# Search over biaxial strain in the (0001) plane for a specified mean nearest-neighbour distance of HfAl2 (P6_3/mmc)

The question is at which biaxial strain in the (0001) plane the mean nearest-neighbour distance of HfAl2 (P6_3/mmc) reaches 2.7229 Å, within 0.0020 Å. Calculations with PET-MAD-S 1.6 in UPET 0.3.1 are used to answer it. Calculations could be carried out only at the following settings: -1.6, -0.8, 0, +0.8 and +1.6 %.

The series began at 0 %, with a result of 2.7370 Å. Given that stretching a crystal usually moves its atoms apart, a value that is too high indicates on which side the next setting should lie. Accordingly, -0.8 % was chosen and gave 2.7224 Å. This result falls within the accepted tolerance around the target of 2.7229 Å. No further setting was tested.